I looked for a crystal among 14 crystals of four elements whose volume per atom is 10.746 Å³ to within 0.700 Å³, computing one at a time with SevenNet-0 in SevenNet. The mean atomic mass is already known for each candidate:

| candidate | mean atomic mass (u) |
|---|---|
| ZrHfTi2O8 (Cmm2) | 41.12 |
| Al4NiIr2Ru (Cmmm) | 81.52 |
| ZrHfCN (R3m) | 73.93 |
| Ni7PtSiGe7 (Cm) | 71.40 |
| K2Al2SO3 (R-3m) | 26.53 |
| ZnAl4CdO8 (Amm2) | 29.55 |
| Cs2HgPdCl6 (I4/mmm) | 78.55 |
| MnCoNiPd (Pmm2) | 69.75 |
| Al2Ga2As3P (Fmm2) | 56.14 |
| Tl2Ag2AsCl (Pmn2_1) | 122.48 |
| TaNbW2Mo2 (Amm2) | 138.91 |
| AlInCu2O4 (P-3m1) | 41.61 |
| ZnSnSbAs (I2_12_12_1) | 95.19 |
| ZrTiNbO6 (P3m1) | 36.44 |

For crystals of four elements, previous calculations show mean atomic mass and volume per atom mostly rising together: a higher mean atomic mass, a larger volume per atom. The choice follows from that.

1. First up: Tl2Ag2AsCl, giving 28.593 Å³.
2. Since the value is too high, the next candidate is AlInCu2O4, whose mean atomic mass is lower (41.61 u). Result: 12.157 Å³.
3. Linear estimate: the target sits at a mean atomic mass near 34.67 u. Of the remaining candidates, ZrTiNbO6 (36.44 u) is closest, giving 10.480 Å³.

This crystal fits, so the search stops.